We look for the share of O replaced by S at which CsAlO2 (Fd-3m) has an electronic permittivity of 3.725. A deviation of up to 0.030 is accepted. Each run is a PBE calculation with VASP. Runs are only possible at 0, 25, 50, 75 and 100 %.

The search begins at 25 %, with a result of 3.376.

Too low so far. We do not yet know which way to move, so we test 50 %. This gives 3.551.

A linear estimate from the last two points puts the target near 75 %. We run 75 %, the closest setting. It gives 3.706.

This matches 3.725 within the tolerance. No further runs are needed.

The runs above are summed up in the next table. Rows follow the order of the runs.

\begin{tabular}{lr}
\hline
share replaced (\%) & electronic relative permittivity \\
\hline
25 & 3.376 \\
50 & 3.551 \\
75 & 3.706 \\
\hline
\end{tabular}